## Locating the share of Nb replaced by Sb at which Nb2CN (P-6m2) reaches a set lattice parameter a

We search for the share of Nb replaced by Sb that brings the lattice parameter a of Nb2CN (P-6m2) to 3.1036 Å, allowing 0.0040 Å, using PET-OMat-S in UPET 0.3.1. We can run the calculation at 0, 5.56, 12.5 and 25 %, but not at any other setting.

The search begins at 5.56 %, which gives 3.0302 Å.

Too low, but a single run does not tell us the direction. At 25 % the result is 3.1052 Å.

The result is close enough to 3.1036 Å, and no further runs are needed.